## Finding the biaxial strain in the (001) plane that gives W4Se3S5 (Pm) a chosen band gap

For W4Se3S5 (Pm), we search for the biaxial strain in the (001) plane that gives a band gap of 0.9 eV within 0.1 eV. The calculations use r2SCAN+D3(BJ) in VASP. Calculations are possible at 0, +1, +2 and +3 % and at no intermediate or further settings.

We start at 0 % and obtain 1.1 eV. A first result above the target at the outermost setting leaves only one direction open. The search therefore turns to +1 % and finds 0.9 eV. The value falls within the tolerance, and the search concludes here.